Searching among crystals that contain magnesium for a target effective electron mass

Using r2SCAN in the unnamed plane-wave code, we compute the effective electron mass of 13 crystals that contain magnesium one by one until a candidate reaches 0.222 mₑ within 0.010 mₑ. The following table collects the minimum direct gap of each candidate as obtained in earlier calculations.

```json
[
  {"candidate": "MgSiAsP", "structure": "I2_12_12_1", "minimum direct gap (eV)": 1.56},
  {"candidate": "Ca2MgSe3", "structure": "Cc", "minimum direct gap (eV)": 3.55},
  {"candidate": "Mg2Zn2CdSe5", "structure": "Imm2", "minimum direct gap (eV)": 2.00},
  {"candidate": "Mg2ZrHfO6", "structure": "P4/mmm", "minimum direct gap (eV)": 1.80},
  {"candidate": "MgZnSe2", "structure": "R3m", "minimum direct gap (eV)": 2.23},
  {"candidate": "MgBi2O6", "structure": "C2/m", "minimum direct gap (eV)": 0.44},
  {"candidate": "MgZn4Te5", "structure": "R3m", "minimum direct gap (eV)": 1.83},
  {"candidate": "BaSr2MgGe2O8", "structure": "P-3m1", "minimum direct gap (eV)": 4.72},
  {"candidate": "Ba2MgTeO6", "structure": "Fm-3m", "minimum direct gap (eV)": 2.91},
  {"candidate": "RbMgBi", "structure": "P4/nmm", "minimum direct gap (eV)": 0.89},
  {"candidate": "Ca3LiMgB3N6", "structure": "R-3m", "minimum direct gap (eV)": 3.22},
  {"candidate": "SrMgO2", "structure": "P4/mmm", "minimum direct gap (eV)": 2.70},
  {"candidate": "Mg4TeSe2S", "structure": "P3m1", "minimum direct gap (eV)": 2.24}
]
```

In earlier results for crystals that contain magnesium, crystals with a larger minimum direct gap mostly show a larger effective electron mass. The search relies on this trend.

1. The first candidate is MgSiAsP, whose effective electron mass comes out at 0.345 mₑ.
2. The value exceeds the target. We therefore choose MgBi2O6, whose minimum direct gap is smaller at 0.44 eV, and obtain 0.218 mₑ.

With this result inside the tolerance, the search identifies this crystal and concludes after two runs.